# Which pressure gives NaLiSO (P3m1) the wanted density

The target is a density of 2.174 g/cm³ for NaLiSO (P3m1), within 0.040 g/cm³, and the setting to find is the pressure. The runs used PBE in ABINIT. Settings other than 0, 5, 10 and 20 GPa cannot be run.

The first setting is 20 GPa. The result is 2.669 g/cm³. The value so far is too high. Since pressure raises the density, the next run was 10 GPa, which gave 2.369 g/cm³.

A linear estimate through the last two runs gives about 3.5 GPa. 5 GPa is the nearest setting there, with 2.173 g/cm³. This lies within the tolerance of the target, which ends the search.